Which of 11 films with (10-10) faces that contain tellurium has a work function of 4.668 eV, within 0.060 eV? Calculations with PBEsol in the unnamed code, one candidate at a time, can find out. Each candidate's mean nearest-neighbour distance has been calculated before, and the values are listed below.

| candidate | crystal structure | film | mean nearest-neighbour distance (Å) |
|---|---|---|---|
| Sn3Te2Se(10-10) | P-3m1 | 3.8 Å | 2.86 |
| Sc9In7Tl2Te18(10-10) | – | 11 Å, Tl at the surface | 2.87 |
| Pd2Te3(10-10) | R-3 | 8.1 Å | 2.61 |
| Ge2TeS(10-10) | – | 7 Å, S at the surface | 2.67 |
| Pd3PtTe4(10-10) | P-3m1 | 3.6 Å | 2.69 |
| ScInTe2(10-10) | – | 11 Å, In at the surface | 2.87 |
| Pd3PtTe2S2(10-10) | – | 7 Å, S at the surface | 2.60 |
| PtTeSe(10-10) | P-3m1 | 13.6 Å | 2.57 |
| RhTe2(10-10) | CdI2 type | 10.2 Å | 2.57 |
| Pd3PtTe2Se2(10-10) | – | 7 Å, Se at the surface | 2.66 |
| Ba2TiMnTeSe5(10-10) | – | 12 Å, Te at the surface | 2.64 |

A useful pattern holds for films with (10-10) faces that contain tellurium in earlier results: a larger mean nearest-neighbour distance mostly comes with a smaller work function.

The search starts with Pd3PtTe2Se2(10-10), which gives 5.226 eV. Since the value is above the target, Sn3Te2Se(10-10) follows, its mean nearest-neighbour distance of 2.86 Å being larger. It returns 4.367 eV. Since the value is below the target, Pd3PtTe4(10-10) follows, its mean nearest-neighbour distance of 2.69 Å being smaller. It returns 4.664 eV. This crystal fits, and the search ends here.